## Tuning the uniaxial stress of SiC (zinc blende) by strain along [001] under uniaxial stress

This search looks for the strain along [001] under uniaxial stress giving SiC (zinc blende) a uniaxial stress of -7.830 GPa, with a tolerance of 0.800 GPa. Each run is an RPBE calculation in VASP. For reference, the available settings are -2.4, -1.2, +1.2 and +2.4 %, and no others.

Starting at +2.4 %, the result is 7.851 GPa.
-1.2 % was chosen next because more stretching needs more tensile stress and the last value was too high. It comes out at -3.726 GPa.
A straight line through the last two runs reaches the target at about -2.5 %. The nearest setting available is -2.4 %, which gives -7.300 GPa.
That is near enough to -7.830 GPa. Search finished after three runs.